# Adjusting thickness of a film with (100) faces to reach a set density of states near the Fermi level for TaWSi4 (C2/m)

Question: at which thickness of a film with (100) faces does the density of states near the Fermi level of TaWSi4 (C2/m) reach 0.42 states/eV per atom, within 0.02 states/eV per atom? Answered by calculations with PBEsol in Quantum ESPRESSO. The calculations can be done at 4, 8, 12 and 16 Å and at no other settings.

Initial setting 8 Å. Result: 0.54 states/eV per atom.

Above target. To find the direction, a second run at 12 Å: 0.52 states/eV per atom.

Right direction, too short a step. Run at 16 Å: 0.42 states/eV per atom.

The target was 0.42 states/eV per atom, and this result is within tolerance. Done.